We want the thickness of a film with (11-20) faces at which TiWCN (P3m1) has a mean nearest-neighbour distance of 2.021 Å, give or take 0.002 Å. I used LDA in Quantum ESPRESSO 7.5 to find it. At the moment the only settings I can compute are 4.3, 5.7, 7.2 and 8.6 Å.

I started at 8.6 Å. That gives 2.060 Å. Since the first run already used a setting at the end of the range, there was nowhere to go but back. Its value had been too high. I moved to 5.7 Å. That run gives 2.021 Å. This one is within the tolerance. The search is finished.